### Search over biaxial strain in the (0001) plane for a target band gap in GaInS2 (P-3m1)

At which biaxial strain in the (0001) plane does the band gap of GaInS2 (P-3m1) come to 0.7 eV, to within 0.1 eV? Calculations with PBE in GPAW are used to answer this. All structures used here were previously relaxed with PBE+D3(BJ). Calculations are available only at the following settings: -1.5, -0.75, 0, +0.75 and +1.5 %.

Starting at 0 %, the value obtained is 1.0 eV. As the result exceeds the target and the direction of change is not yet known, a further run follows at +0.75 %, giving 0.9 eV.

From the last two runs, a linear estimate puts the target at about +2.25 %. Of the settings available, +1.5 % lies closest, and there the result is 0.7 eV. The deviation from the target is within the tolerance, and the search stops here.